**Which of the crystals that contain silicon has the wanted transverse speed of sound**

Among 11 crystals that contain silicon, which one has a transverse speed of sound of 2.8 km/s (within 0.1 km/s)? We compute candidates singly with SevenNet-0 in SevenNet 0.13.0. We start from the volume per atom of the candidates, which earlier calculations provide and the following table shows.

```
candidate	volume per atom (Å³)
Cu4SiSnO8 (C2/m)	10.90
Si4Ge5Sn (Cm)	23.10
Hf2SiGeO8 (P2/m)	10.74
SiGeSn2O8 (I-4m2)	11.51
SiGeSn2O8 (P2)	10.40
Mg2SiGeO6 (Cm)	10.86
Ni6Si2Ge (P-62m)	11.50
La2FeMoSi2 (P-4m2)	21.55
HfNiSi (half-Heusler)	16.30
Mn5CoSi6 (Immm)	13.68
Al4SiSnO10 (Amm2)	10.39
```

For crystals that contain silicon, earlier results link a larger volume per atom mostly to a lower transverse speed of sound. We pick candidates with this in mind.

SiGeSn2O8 (P2) comes first. Its transverse speed of sound is 4.0 km/s.

Since the value is too high, we choose HfNiSi, with a larger volume per atom of 16.30 Å³, and obtain 2.2 km/s.

Fitting a straight line to the last two results places the target at a volume per atom of about 14.33 Å³. Mn5CoSi6, at 13.68 Å³, is the closest of those left, and its result is 3.5 km/s.

The results so far and the search rule put the volume per atom of the wanted crystal between 13.68 Å³ and 16.30 Å³. No untried candidate falls in that range, so the search ends without a match. The closest result belongs to HfNiSi, with 2.2 km/s.